At which pressure does the mean nearest-neighbour distance of Li2Ag4O3 (P-3m1) reach 2.139 Å, to within 0.002 Å? Calculations with PBEsol in VASP 6.6.1 are used to find out. Only the settings 0, 2, 4, 6 and 8 GPa are available for calculation.

Starting at 0 GPa, we obtain 2.159 Å.

The current value is too high. It is known that pressure usually brings the atoms closer together, so the appropriate next step is 4 GPa, for which the value is 2.139 Å. This meets the target. The setting sought is 4 GPa, where the value is 2.139 Å, and two runs were needed to find it.